I am looking for a crystal among 9 crystals of space group C2/m whose minimum direct gap is 3.6 eV, within 0.2 eV. Each candidate is calculated in turn with rSCAN in VASP 6.6.1.

Earlier calculations already give the formation energy for every candidate. These values are collected in the following table.

| candidate | formation energy (eV/atom) |
|---|---|
| YSc6InN8 | −1.87 |
| ScInO3 | −2.81 |
| Pb2SeS | −0.68 |
| AlInO3 | −2.50 |
| Na2AlGaO4 | −2.47 |
| Li2AlGaO4 | −2.62 |
| Mg2C3 | 0.04 |
| GaInO3 | −1.90 |
| AlGaAg2O4 | −1.74 |

For crystals of space group C2/m, earlier results suggest that a higher formation energy mostly goes with a smaller minimum direct gap, and the choice of candidates follows this.

First candidate: YSc6InN8, with a minimum direct gap of 0.8 eV.

Since the value is too low, a lower formation energy is needed. ScInO3 has −2.81 eV/atom and gives 3.6 eV.

So this is the crystal that fits the target of 3.6 eV. The search ends after two runs.